Using MACE-MPA-0 in MACE 0.3.16, we look for the pressure that brings the density of SrAg2Si2 (I4/mmm) to 5.768 g/cm³, within 0.020 g/cm³. You may choose only among 0, 1, 2, 3 and 4 GPa, since no other settings can be run.

A first calculation at 3 GPa yields 5.965 g/cm³. At this point the value is too high. It is known that pressure raises the density, so the search moves to 2 GPa. The result there is 5.890 g/cm³. The last two runs define a straight line, which crosses the target at about 0.4 GPa. At 0 GPa, the nearest available setting, the result is 5.727 g/cm³. One result at 0 GPa and one at 2 GPa enclose the target. The next step is 1 GPa, between them, with a result of 5.810 g/cm³. Here the search stops without success. The results for the neighbouring settings 0 GPa and 1 GPa fall on opposite sides of 5.768 g/cm³, and both miss the tolerance. The closer one is 0 GPa, at 5.727 g/cm³. A straight-line estimate between them gives about 0.5 GPa.